### Matching a required band gap within crystals of space group P3m1

I ask which of 15 crystals of space group P3m1 has a band gap of 0.42 eV, within 0.08 eV, and calculate the band gap for one candidate at a time with WC in Elk 10.4.9. The structures used here had been relaxed beforehand with PBEsol, not with the method of the calculations themselves.

I list the candidates with their mean atomic mass, which is known in advance.

```json
[
  {"candidate": "MgZn3S4", "mean atomic mass (u)": 43.59},
  {"candidate": "MgZnCdS3", "mean atomic mass (u)": 49.71},
  {"candidate": "AlBSbP", "mean atomic mass (u)": 47.63},
  {"candidate": "GaBSbP", "mean atomic mass (u)": 58.32},
  {"candidate": "Si2Ge", "mean atomic mass (u)": 42.93},
  {"candidate": "Zn2Cd2Te2SeS", "mean atomic mass (u)": 90.23},
  {"candidate": "AlInP2", "mean atomic mass (u)": 50.94},
  {"candidate": "NbVC", "mean atomic mass (u)": 51.95},
  {"candidate": "Zn2Pb2Te2SeS", "mean atomic mass (u)": 113.92},
  {"candidate": "ScAlInN3", "mean atomic mass (u)": 38.13},
  {"candidate": "Zn2CdS3", "mean atomic mass (u)": 56.56},
  {"candidate": "GaAlN2", "mean atomic mass (u)": 31.18},
  {"candidate": "HfSi5C6", "mean atomic mass (u)": 32.58},
  {"candidate": "InBSbP", "mean atomic mass (u)": 69.59},
  {"candidate": "ZnPbSe2", "mean atomic mass (u)": 107.63}
]
```

Earlier results for crystals of space group P3m1 show that those with a higher mean atomic mass mostly have a smaller band gap, and I use this to guide the choice. Beginning with MgZnCdS3, I get 1.60 eV. To bring the value down I take Zn2Cd2Te2SeS, whose mean atomic mass of 90.23 u is higher. It yields 0.59 eV. The value exceeds the target. Next comes ZnPbSe2, with a higher mean atomic mass of 107.63 u, and it gives 0.49 eV. This crystal fits 0.42 eV, and it ends the search after three runs.